Finding the pressure that gives SiO2 (P3_221) a chosen density

Our task is to find the pressure at which SiO2 (P3_221) has a density of 2.893 g/cm³, within 0.040 g/cm³. Calculations with PBEsol, run in Quantum ESPRESSO, will answer it. We can carry out runs at 0, 4, 8 and 16 GPa and at no other settings.

We begin at 16 GPa and obtain 3.363 g/cm³. So far the value is too high. Physics gives a clear hint here: pressure raises the density. Following that hint, we move to 4 GPa and obtain 2.869 g/cm³. The search is finished, since this value is close enough to 2.893 g/cm³. It took two runs.